### Locating the share of O replaced by S at which Na4SiGeO6 (Cm) reaches a target longitudinal speed of sound

For Na4SiGeO6 (Cm), we vary the share of O replaced by S until the longitudinal speed of sound matches 4.834 km/s within 0.200 km/s. All runs use SevenNet-l3i5 in SevenNet. The available settings are limited to 16.7, 66.7, 83.3 and 100 %.

The first run, at 100 %, gives 4.274 km/s. Since the first run starts from the edge of the range and gives too low a value, the search can only move one way. The run with 83.3 % follows and gives 4.327 km/s. We extend the step to 16.7 %, since the last change is in the right direction but insufficient. The result is 5.297 km/s. A linear estimate from the last two runs places the target near 48 %. We run the closest available setting, 66.7 %, and obtain 4.528 km/s. No setting meets the tolerance. The target of 4.834 km/s lies between the results for 16.7 % and 66.7 %, which are neighbouring settings, but neither result falls within the tolerance. The closer of the two is 66.7 %, with 4.528 km/s. A linear interpolation between the two results reaches the target at about 47 %.